We sought the biaxial strain in the (001) plane at which the density of Cu3HgC (Pm-3m) reaches 10.29 g/cm³ within 0.03 g/cm³, using PBE calculations in SIESTA. Calculations are available only at the following settings: -2.4, -1.2, 0, +1.2 and +2.4 %.

We began at 0 %, which yields 10.43 g/cm³.

Because stretching a crystal usually lowers its density, a value that is too high indicates on which side the target lies. The next run was therefore made at +1.2 % and yielded 10.29 g/cm³. The result is within the tolerance, so no further runs were required.